### Which of the crystals that contain tin has the wanted minimum direct gap

This entry records a search among 14 crystals that contain tin for a minimum direct gap of 3.105 eV, within 0.050 eV. I run LDA in Elk 10.4.9 for one candidate at a time. The geometries come from an earlier relaxation with PBE+D3(BJ). I already have the mean atomic mass for all candidates, as follows.

| candidate | structure | mean atomic mass (u) |
|---|---|---|
| HfSnS4 | P3m1 | 71 |
| SnSeS | C2/m | 77 |
| HfSnSe4 | P-3m1 | 102 |
| HfSnSe2S2 | P3m1 | 87 |
| TiSnS4 | P-3m1 | 49 |
| SnS2 | P6_3mc | 61 |
| SnF4 | I4/mmm | 39 |
| SnS2 | CdI2 type | 61 |
| SnO2 | CdI2 type | 50 |
| SnCl4 | P2/c | 52 |
| SnSeS | P6_3mc | 77 |
| Sn2Se3S | P3m1 | 84 |
| HfSn3Se6S2 | P3m1 | 89 |
| PtSnS4 | P-3m1 | 74 |

In earlier results for crystals that contain tin, the mean atomic mass and the minimum direct gap mostly move in opposite directions, with a higher mean atomic mass usually meaning a smaller minimum direct gap. This guides my choice. The first candidate is HfSn3Se6S2, and its minimum direct gap comes out as 0.758 eV. The value falls short, so the next candidate is SnF4, with the lower mean atomic mass of 39 u. I get 3.099 eV. I stop at SnF4, which gives 3.099 eV, close enough to 3.105 eV. I needed two runs.